The task is to determine the strain along [001] under uniaxial stress that brings the transverse strain of Fe3CoB4 (Pm) to -0.422 % ± 0.060 %, by calculations with PET-OMat-S in UPET. No setting other than -2, -1, +1 and +2 % is available for a run.

Run one is made at +2 % and gives -0.572 %.

The current result is too low, and a crystal that is stretched in one direction usually shrinks across it. This points to +1 % as the next setting. The run there gives -0.281 %.

The target of -0.422 % falls between the results of the neighbouring settings +1 % and +2 %. Both results lie outside the tolerance, so no setting is found. Of the two, +1 % comes closest, with -0.281 %. Interpolating linearly gives about +1.5 %.